At which pressure does the volume per atom of YTaO4 (P-4m2) reach 11.038 Å³, within 0.030 Å³? We answer this with PET-OMAD-S calculations in UPET. The available runs cover 0, 2.5, 5, 7.5 and 10 GPa, and no other settings.

Our first run is at 7.5 GPa. The result is 10.773 Å³. So far the value is too low. Since pressure lowers the volume per atom, the next run uses 5 GPa, which gives 10.902 Å³. Drawing a straight line through the last two results, we expect the target at about 2.4 GPa. We run at the closest available setting, 2.5 GPa, and get 11.038 Å³. This lies within the tolerance of the target, so no further runs are needed.